### Target density of NbWS4 (P-6m2) and the biaxial strain in the (0001) plane that yields it

The aim is to find the biaxial strain in the (0001) plane that brings the density of NbWS4 (P-6m2) to 6.34 g/cm³, within 0.01 g/cm³. We answer this with PBE+D3(BJ) in VASP 6.6.1. The available settings are limited to -1, -0.5, 0, +0.5 and +1 %.

The first run, at 0 %, gives 6.23 g/cm³. The current value is too low. Since stretching a crystal usually lowers its density, the next run uses -1 % and gives 6.34 g/cm³. This satisfies the tolerance, and the search concludes.